At which strain along [1-100] under uniaxial stress does the density of WMoTe2Se2 (P3m1) come to 8.74 g/cm³, within 0.01 g/cm³? This question is addressed by PBE+D3(BJ) calculations performed with the unnamed plane-wave code. The search is restricted to the discrete settings -2.4, -1.6, -0.8 and 0 %.

An initial run at -1.6 % yields 8.83 g/cm³. The result to date is too high. It is established that stretching a crystal usually lowers its density, so the search continues with -0.8 %, for which a value of 8.78 g/cm³ is obtained. The last two runs, joined by a straight line, indicate a setting of about -0.16 %. The nearest available choice is 0 %, returning 8.74 g/cm³. The target is reproduced within the tolerance, and the search terminates at this point.